Biaxial strain in the (0001) plane as a handle on the density of LiScS2 (R-3m)

The question is at which biaxial strain in the (0001) plane the density of LiScS2 (R-3m) reaches 2.724 g/cm³, within 0.006 g/cm³. I answered it with r2SCAN calculations in the unnamed plane-wave code. Only -3, -2, -1 and 0 % are available as settings for the runs, so intermediate values can't be checked directly.

First run: 0 %, giving 2.688 g/cm³. As the value is too low and stretching a crystal usually lowers its density, the search shifts to -1 %. That run gave 2.728 g/cm³. That sits within the tolerance of the target, so no further runs are needed. Total: two runs. Between the calculated settings, interpolation puts exactly 2.724 g/cm³ at around -0.90 %.